Goal: pick, from 11 crystals of two elements, a crystal with a bulk modulus of 130.3 GPa within 4.0 GPa. The bulk modulus comes from PBEsol runs in VASP, one candidate at a time.

Earlier calculations give the volume per atom of each candidate, as listed below.

| candidate | structure | volume per atom (Å³) |
|---|---|---|
| HfBe | CsCl type | 14.765 |
| ScRh | CsCl type | 16.192 |
| CuCl | zinc blende | 18.564 |
| RbBr | CsCl type | 33.843 |
| ScH2 | fluorite | 8.809 |
| Lu4O | Pm-3m | 21.153 |
| Au3Sb | Pmm2 | 19.104 |
| NiSe2 | Pa-3 | 16.537 |
| FeSe2 | Pa-3 | 15.368 |
| Co3W | Cu3Au type | 11.180 |
| CaSi2 | I4_1/amd | 20.027 |

Within crystals of two elements, a larger volume per atom mostly means a lower bulk modulus, as earlier results show. This trend steers the selection.

We start with Co3W, which gives 305.2 GPa. To bring the value down, we pick a crystal with a larger volume per atom, Lu4O at 21.153 Å³. It gives 73.6 GPa. The straight line through the two latest results hits the target near a volume per atom of 18.711 Å³. CuCl, at 18.564 Å³, is the nearest remaining choice and returns 62.5 GPa. CuCl breaks the rule of thumb and moves the value away from the target. Other factors besides volume per atom clearly matter, so the search proceeds. To raise the value, we pick a crystal with a smaller volume per atom, HfBe at 14.765 Å³. It gives 128.9 GPa. That result matches the target within the tolerance, and this crystal is the one the search looks for.